### Volume per atom of CuPN2 (I-42d) versus biaxial strain in the (110) plane: search for a target value

The volume per atom of CuPN2 (I-42d) should reach 9.233 Å³, within 0.020 Å³. The biaxial strain in the (110) plane needed for this is found by PBEsol calculations in the unnamed code. Only the settings -2.4, -1.6, -0.8 and 0 % are accessible to the calculations.

The first run, at 0 %, gives 9.464 Å³. The current value is too high, and stretching a crystal usually gives it more volume. The search therefore moves to −0.8 %, which yields 9.372 Å³. The step was too small. Going further, to −1.6 %, gives 9.284 Å³. A straight line through the last two runs reaches the target at about −2.06 %. The nearest available setting, −2.4 %, gives 9.198 Å³. No available setting reaches the target of 9.233 Å³ within tolerance. The results for the neighbouring settings −2.4 % and −1.6 % bracket it, but neither is close enough. The closest is −2.4 %, with 9.198 Å³, and a straight line between the two results reaches the target at about −2.07 %.